**Finding the share of Al replaced by Pb that gives AlIr (CsCl type) the wanted density of states near the Fermi level**

This entry tracks the search for the share of Al replaced by Pb that brings the density of states near the Fermi level of AlIr (CsCl type) to 0.493 states/eV per atom, within 0.010 states/eV per atom, using r2SCAN calculations in the unnamed code. The available runs cover 0, 3.12, 6.25 and 12.5 %, and nothing in between or beyond.

At 12.5 %, the first result is 0.548 states/eV per atom. An extreme setting was tried first. The value there is too high. Only one direction is left open. Setting 6.25 % is run next. It yields 0.491 states/eV per atom. It is within the tolerance, so the search is done after two runs.